Calculations with PBE in VASP are used to determine the pressure at which the volume per atom of CaFeSO (Cmc2_1) equals 15.30 Å³, within a tolerance of 0.08 Å³. Only the settings 0, 2, 4 and 8 GPa can be used in the calculations.

Starting at 0 GPa, the value comes out as 16.91 Å³. The value obtained so far is too high. Since pressure lowers the volume per atom, the next run uses 4 GPa, which gives 16.03 Å³.

From the last two runs, a linear estimate gives about 7.3 GPa. The next run is made at 8 GPa, the setting closest to it, with the result 15.33 Å³. The result falls within the tolerance, and the search stops after three runs.